# Searching point defects in crystals that contain aluminium for a target substitution energy

We look among 12 point defects in crystals that contain aluminium for a substitution energy of 1.42 eV, within 0.10 eV. The substitution energy is computed for a single candidate at a time, using MACE-MPA-0 in MACE. For each candidate, the distance to the site's neighbours comes from earlier calculations. They are listed here.

```
candidate    crystal structure                                                                defect  mean distance to neighbours (Å)
Al6CuPt                 P4/mmm                                            Ga-doped, cell of 32 atoms                           2.8918
NaAlSi                  P4/nmm                                            Zn-doped, cell of 24 atoms                           2.5933
AlFe3                    Fm-3m                                            In-doped, cell of 32 atoms                           2.5992
Al2AsP                     R3m  Ge-doped, +4.5% biaxial strain in the (0001) plane, cell of 28 atoms                           2.5533
ScAl2InN4                   Pm                                             C-doped, cell of 32 atoms                           2.0617
AlGa3In4N8                P3m1                                            Sn-doped, cell of 48 atoms                           2.0764
AlGa3O6                     R3                                            Sn-doped, cell of 40 atoms                           2.0926
TaNbAl2N4O2                 P1                                             C-doped, cell of 30 atoms                           1.9930
AlCuSi2N4                  I-4                                            In-doped, cell of 32 atoms                           2.1185
AlBiO3                     R3c                                            Pb-doped, cell of 40 atoms                           2.5594
Al2SbP                     R3m                                            Sn-doped, cell of 28 atoms                           2.6364
AlSi2O6                   C222                                            Ga-doped, cell of 36 atoms                           1.8204
```

Among point defects in crystals that contain aluminium, a larger distance to the site's neighbours mostly goes with a lower substitution energy, according to earlier results. The search uses this to pick the next candidate. First up is C-doped ScAl2InN4, with a substitution energy of 2.87 eV. The result is above the target. We turn to a crystal with a larger distance to the site's neighbours: Ge-doped Al2AsP, at 2.5533 Å. Its result is 1.33 eV. So the search has found its crystal. It took two runs.